# Finding a crystal with a chosen maximum instantaneous d-shell moment among crystals that contain ruthenium

Which of 13 crystals that contain ruthenium has a maximum instantaneous d-shell moment of 1.744 μB, to within 0.020 μB? We calculate the maximum instantaneous d-shell moment for one candidate at a time, using PBEsol+DMFT in w2dynamics 1.1.5 on the bands of Quantum ESPRESSO 7.5. The crystal structures used here had been relaxed beforehand with another method, r2SCAN. The calculations assume a paramagnet at 600 K. The table below lists, for each candidate, the maximum lasting d-shell moment obtained in earlier calculations.

| candidate | max. lasting moment of a d shell (μB) |
|---|---|
| K2TaRuO6 (Fm-3m) | 2.227 |
| Al2Ru (antifluorite) | 0.080 |
| TaCuRu2 (Heusler) | 0.147 |
| RuGe (CsCl type) | 0.000 |
| VRu3 (Cu3Au type) | 0.134 |
| HfAlIrRu (F-43m) | 0.000 |
| RuSi (Pnma) | 0.117 |
| Ta2VRu2N5 (P-6m2) | 0.325 |
| Ru2SiGe (P2_1) | 0.048 |
| RuSiO4 (Cmmm) | 0.895 |
| PtRu3 (Cu3Au type) | 0.145 |
| Cu8Ru (I4/mmm) | 0.428 |
| TaRuGe (P-6m2) | 0.041 |

Among crystals that contain ruthenium, earlier results show that a larger maximum lasting d-shell moment mostly goes with a larger maximum instantaneous d-shell moment. This trend helps us decide which candidate to try next. The first candidate is RuGe, and its maximum instantaneous d-shell moment comes out as 1.444 μB. Since the result is too low, we choose Cu8Ru, whose maximum lasting d-shell moment of 0.428 μB is larger. The calculation gives 1.493 μB. That falls short, so we pick a candidate with a larger maximum lasting d-shell moment, namely RuSiO4 (0.895 μB), which yields 1.741 μB. The result meets the condition, so this is the crystal sought, found after three runs.